Wanted is the pressure at which the volume per atom of Sr2RhO4 (I4/mmm) comes to 13.44 Å³, give or take 0.04 Å³. The answer comes from calculations with PET-OMat-S in UPET. Results can be obtained at 0, 3, 6 and 9 GPa only.

The search begins at 0 GPa, which gives 14.04 Å³. So far the value is too high. It is known that pressure lowers the volume per atom. This points to 3 GPa as the next setting. The result is 13.72 Å³. The linear estimate from the last two runs is about 5.6 GPa. The next run uses the nearest available setting, 6 GPa, and gives 13.44 Å³. This meets the target of 13.44 Å³. The search took three runs.